Using LDA in GPAW 26.7.0, we calculate the band gap of 10 crystals that contain silicon one by one until one reaches 1.508 eV within 0.100 eV. Structures come from an earlier relaxation with PBEsol. Each candidate's mean atomic mass is known beforehand:

```
candidate           mean atomic mass (u)
Co2NiRuSi8 (Cmmm)                   41.9
Si3GeO8 (Cmmm)                      23.7
MgSiO3 (Cm)                         20.1
BeCo2Si (Heusler)                   38.7
SiSn2Pb (R3m)                      118.2
HfSi5Ge3C3 (Pm)                     47.7
Ru4Si3Ge (R3)                       70.1
HfSi5N8 (R-3m)                      30.8
TiNiPt2Si4 (Pm)                     76.1
Zn4Si2GeSnO12 (R3)                  35.1
```

For crystals that contain silicon, earlier results link a higher mean atomic mass mostly to a smaller band gap. The next candidate is chosen accordingly.

1. Run 1, BeCo2Si: 0.000 eV.
2. The result is below the target, so the next candidate has a lower mean atomic mass. MgSiO3, at 20.1 u, gives 1.494 eV.

This crystal fits the target within tolerance, so the search stops here.